**A wanted elastic constant C33 among crystals that contain titanium**

Here, 10 crystals that contain titanium are candidates. One of them should have an elastic constant C33 of 382.4 GPa, within 7.0 GPa. The candidates are calculated one by one with PET-OMat-S, using UPET 0.3.1. The formation energy of each candidate is known from earlier calculations. The values are listed below.

\begin{tabular}{lrr}
\hline
candidate & structure & formation energy (eV/atom) \\
\hline
Ti2TaAlRu4 & P4/mmm & -0.7197 \\
Ti3Cr3Al2C4 & P3m1 & -0.4573 \\
Ti2CoPt & P4/mmm & -0.5891 \\
Ti3MoSi2 & P-3m1 & -0.5607 \\
ZrHfTi2N4 & P4/mmm & -1.7541 \\
Ti2Ni3S2 & R-3m & -0.4514 \\
TiGa2Ag & I-4m2 & -0.1541 \\
TiCoNiSi6 & I4mm & -0.3744 \\
TiTaSi & P-62m & -0.6311 \\
TiTaAl3Ni3 & R3m & -0.4082 \\
\hline
\end{tabular}

Earlier results for crystals that contain titanium show that those with a higher formation energy mostly have a lower elastic constant C33. This is used to guide the choice.

First, TiTaAl3Ni3 is calculated. The result is 264.2 GPa. This is too low. So a crystal with a lower formation energy is taken next: Ti2TaAlRu4, with −0.7197 eV/atom. It gives 386.3 GPa. The crystal sought has therefore been found.